At which strain along [001] under uniaxial stress does the uniaxial stress of YSc2InN4 (P2/m) reach 3.08 GPa, within 0.30 GPa? We answer this with r2SCAN calculations in VASP 6.6.1. The available settings are -1, -0.5, +0.5 and +1 %, and no others can be used for a run.

At -0.5 %, the starting point, the result is -1.63 GPa. At this point the value is too low. Recall that more stretching needs more tensile stress. Following this, we move to +0.5 %, which gives 1.60 GPa.

Drawing a straight line through the last two points, we expect the target at about +0.96 %. At +1 %, the nearest setting we can use, the result is 3.16 GPa. That is within the tolerance, and the search ends here.